Goal: among 10 crystals with the hcp structure, a crystal with a maximum zone-centre phonon frequency without LO shift of 216 cm⁻¹ (within 5 cm⁻¹). Each candidate was run singly with MEAM in LAMMPS. Known from previous calculations, the volume per atom of the candidates was as follows.

| candidate | volume per atom (Å³) |
|---|---|
| Cu | 11.806 |
| Rh | 13.732 |
| Al | 16.658 |
| Mg | 23.174 |
| Ni | 10.935 |
| Co | 11.051 |
| Pd | 14.732 |
| Ir | 14.168 |
| Li | 21.258 |
| Y | 33.173 |

Guide for the choice: in earlier results for crystals with the hcp structure, those with a larger volume per atom mostly had a lower maximum zone-centre phonon frequency without LO shift.

A first calculation on Pd gave a maximum zone-centre phonon frequency without LO shift of 191 cm⁻¹. Too low, so a crystal with a smaller volume per atom was taken next: Cu (volume per atom 11.806 Å³). It gave 219 cm⁻¹. Its result lay within the tolerance, so this was the crystal looked for. The search ended after two runs.